Finding the pressure at which SnPbO3 (cubic perovskite) reaches a target lattice parameter a

At which pressure does the lattice parameter a of SnPbO3 (cubic perovskite) come to 4.09 Å, within 0.01 Å? This was determined from BLYP calculations in VASP. Within this study, runs can be made at 0, 3, 6 and 9 GPa and at no other setting.

Starting from 0 GPa, we obtain 4.17 Å. At this stage the result was too high. It is known that pressure usually shortens the lattice parameters, so 6 GPa was chosen next, giving 4.11 Å. The linear estimate from the last two runs is about 8.0 GPa. Choosing the nearest setting, 9 GPa, gives 4.09 Å. No further settings were tried, as this value falls within the tolerance. The search thus required three runs.